## Target volume per atom for CoNi3Si8 (Cmmm): a search over the strain along [010] under uniaxial stress

This section describes how I searched for the strain along [010] under uniaxial stress at which the volume per atom of CoNi3Si8 (Cmmm) equals 12.845 Å³ within 0.007 Å³, with calculations at the PBEsol level in VASP. Only 0, +1.5, +3 and +4.5 % can be used as settings.

The first run, at 0 %, gives 12.788 Å³. I found the value to be too low. As stretching a crystal usually gives it more volume, the next setting to try was +3 %, and it gave 12.883 Å³. Drawing a straight line through the two most recent results puts the target at roughly +1.8 %. The nearest setting I can use is +1.5 %. It gives 12.843 Å³. That is close enough to the target of 12.845 Å³, and no further runs were needed.

For reference, all of these runs are collected in the following table in the order I made them.

```
strain (%),volume per atom (Å³)
0,12.788
3,12.883
1.5,12.843
```